The task is to find the strain along [11-20] under uniaxial stress at which SiTe2 (CdI2 type) has a uniaxial stress of 0.6 GPa, to within 0.1 GPa, using calculations with BEEF-vdW in VASP. For this task, the runs have been set up at -2, -1, +1 and +2 % and at no other settings.

At -1 %, where we start, the calculation gives -0.4 GPa.

Since the value is too low and more stretching needs more tensile stress, there is no need to test settings on the other side. The next run, at +2 %, produces 0.6 GPa. This result is within the tolerance, which completes the search.